### Search among crystals that contain tin for a given minimum direct gap

With G0W0@PBEsol in VASP, 10 crystals that contain tin are calculated one at a time until a minimum direct gap within 0.20 eV of 3.90 eV is found. No relaxation was performed at this stage. The structures had already been relaxed with PBEsol.

Known mean atomic mass of the candidates:

\begin{tabular}{lrr}
\hline
candidate & structure & mean atomic mass (u) \\
\hline
CaSnO3 & cubic perovskite & 41 \\
Si4GeSn & Imm2 & 51 \\
Si2GeSnO8 & Cmm2 & 31 \\
ZrHfGeSnO8 & Pm & 49 \\
SrLi2SnS4 & I-42m & 44 \\
Si2SnO6 & C2 & 30 \\
SnO2 & I4\_1/amd & 50 \\
Si3Ge4Sn & P-43m & 62 \\
SnO2 & rutile & 50 \\
SiSn3O8 & Cmmm & 43 \\
\hline
\end{tabular}

Earlier results for crystals that contain tin show that those with a higher mean atomic mass mostly have a smaller minimum direct gap. This guides the choice of candidates.

The calculation of Si2GeSnO8, as first candidate, yields 4.70 eV. This is too high, so a crystal with a higher mean atomic mass is taken next: CaSnO3, with 41 u. It gives 4.42 eV. Joining the two latest results by a straight line places the target near a mean atomic mass of 60 u. Si3Ge4Sn, with 62 u, is the nearest remaining candidate and yields 0.66 eV. Estimate (straight line through the last two results): mean atomic mass about 44 u. Nearest remaining: SrLi2SnS4 (44 u). Result: 3.92 eV. The result matches the target of 3.90 eV, so this crystal is the one looked for, found after four runs.